## Target density of states near the Fermi level in crystals that contain cadmium

The question is which of 10 crystals that contain cadmium has a density of states near the Fermi level of 0.58 states/eV per atom, within 0.02 states/eV per atom. The density of states near the Fermi level is calculated with LDA in VASP 6.6.1, one candidate after the other. The crystal structures were relaxed with PBE before these calculations.

Each candidate's mean atomic mass is already known. It is listed below.

```json
[
  {"candidate": "Cd2BiAsTe6", "structure": "P31m", "mean atomic mass (u)": 127.43},
  {"candidate": "Cd2BiAsSe6", "structure": "P31m", "mean atomic mass (u)": 98.25},
  {"candidate": "CdRuSbP", "structure": "R3m", "mean atomic mass (u)": 91.55},
  {"candidate": "MnCdTeSe", "structure": "P3m1", "mean atomic mass (u)": 93.48},
  {"candidate": "CdRuAsP", "structure": "R3m", "mean atomic mass (u)": 79.84},
  {"candidate": "Ba4MgCdSn2", "structure": "R-3m", "mean atomic mass (u)": 115.43},
  {"candidate": "Sc2CdPbO6", "structure": "P-6m2", "mean atomic mass (u)": 50.55},
  {"candidate": "Na2CdPb", "structure": "F-43m", "mean atomic mass (u)": 91.40},
  {"candidate": "Ba4TlCdSn2", "structure": "R-3m", "mean atomic mass (u)": 137.94},
  {"candidate": "Al5Cd", "structure": "P2/m", "mean atomic mass (u)": 41.22}
]
```

The search relies on a rule for crystals that contain cadmium. From earlier results, those with a higher mean atomic mass mostly show a higher density of states near the Fermi level. First candidate: Ba4TlCdSn2. Result: 0.73 states/eV per atom. Too high. We pick a candidate with a lower mean atomic mass, Ba4MgCdSn2 (115.43 u). The result is 0.25 states/eV per atom. A linear estimate from the last two results gives a mean atomic mass of about 130.91 u. The closest remaining candidate is Cd2BiAsTe6, at 127.43 u. The result is 0.58 states/eV per atom. The search is complete. This is the crystal it was looking for.